Screening crystals that contain zirconium for a target band gap

The question addressed here is which of 8 crystals that contain zirconium has a band gap of 3.3 eV, within 0.2 eV. The band gap is calculated with r2SCAN in VASP, one candidate at a time. The calculations were performed on structures relaxed beforehand with PBE. For all candidates, the mean atomic mass is available beforehand. The values are as follows.

| candidate | structure | mean atomic mass (u) |
|---|---|---|
| ZrNbPb2O6 | Pmm2 | 69.45 |
| ZrHfSi2O8 | I-4m2 | 37.82 |
| ZrHf2TiO8 | P2 | 52.01 |
| BaSrZrRuO6 | Cm | 51.32 |
| Zr2CrB2 | P4/mbm | 51.21 |
| SrCaZr2O6 | P4/mmm | 40.61 |
| ZrPd2PtGe2 | P2/m | 107.40 |
| ZrNiF6 | Fm-3m | 32.99 |

The choice is guided by earlier results for crystals that contain zirconium, in which those with a higher mean atomic mass mostly have a smaller band gap.

The search begins with ZrHfSi2O8, which gives 5.3 eV. The result lies above the target. Moving to a higher mean atomic mass, the next candidate is ZrHf2TiO8, at 52.01 u, and it gives 3.4 eV. Having reached the target after two runs, the search ends with this crystal.